For TaSbO5 (I4mm), I searched for the pressure that sets its volume per atom to 16.90 Å³, within 0.10 Å³, using LDA in VASP. Only the following settings could be computed: 0, 5, 10 and 20 GPa.

The first calculation, at 0 GPa, comes out at 18.27 Å³.

So far the value was too high. It is well established that pressure lowers the volume per atom, so the next setting to try was 10 GPa, and it gave 16.90 Å³. This falls within the tolerance, and I stopped there.